Calculations with PBE0+SOC, carried out in the unnamed code for one candidate after another, are used to find which of 9 crystals that contain zinc has a band gap of 1.9 eV within 0.1 eV.

Earlier calculations give the volume per atom of each candidate, as listed in the following table.

```
candidate   structure  volume per atom (Å³)
TiZn2PbO6          R3                 11.14
ZrTiZn2O6          R3                 10.90
Mg2Zn3SeS4      I-4m2                 21.61
Zn3Hg2SeS4      I-4m2                 22.65
TiZn2SnO6          R3                 10.68
Zn3Be2SeS4      I-4m2                 18.13
TiZn2GeO6          R3                  9.81
Zn3Cd2SeS4      I-4m2                 22.56
HfTiZn2O6          R3                 10.85
```

Earlier results for crystals that contain zinc show that those with a larger volume per atom mostly have a smaller band gap. This trend guides the choice of candidates.

1. We begin with TiZn2PbO6, which gives 4.2 eV.
2. With the last value too high, Mg2Zn3SeS4 is taken next, as its volume per atom (21.61 Å³) is larger. The calculation yields 4.1 eV.
3. Above the target as it is, this result calls for a crystal with a larger volume per atom. The choice falls on Zn3Hg2SeS4, with 22.65 Å³, which gives 1.9 eV.

With this result inside the tolerance, the search among the crystals stops here.